Which of 8 crystals of space group Pmm2 reaches an effective electron mass of 0.271 mₑ, within 0.010 mₑ? Candidates are calculated one after another with LDA in SIESTA 5.4.2. All structures had been relaxed with PBEsol before these calculations.

The candidates and their band gaps, from earlier calculations:

| candidate | band gap (eV) |
|---|---|
| ScTaGe2O6 | 2.5 |
| Al4SbAsP2 | 0.4 |
| Ba2ZrTiO6 | 2.3 |
| K2NbSbO6 | 0.3 |
| Nb2O5 | 1.2 |
| ScTaPb2O6 | 2.5 |
| BaSrZr2O6 | 3.1 |
| ScTaSn2O6 | 2.0 |

Earlier results for crystals of space group Pmm2 show that those with a larger band gap mostly have a larger effective electron mass. This guides the choice of the next candidate. The search starts with BaSrZr2O6: effective electron mass is 0.543 mₑ. To bring the value down, Nb2O5 (band gap 1.2 eV, so smaller) is tried: 0.538 mₑ. The value is too high. K2NbSbO6, whose band gap is smaller at 0.3 eV, gives 0.230 mₑ. A straight line through the last two results puts the target at a band gap of about 0.4 eV. Closest among those left is Al4SbAsP2 (0.4 eV), which gives 0.266 mₑ. With this result inside the tolerance, this crystal is the answer. The search ends.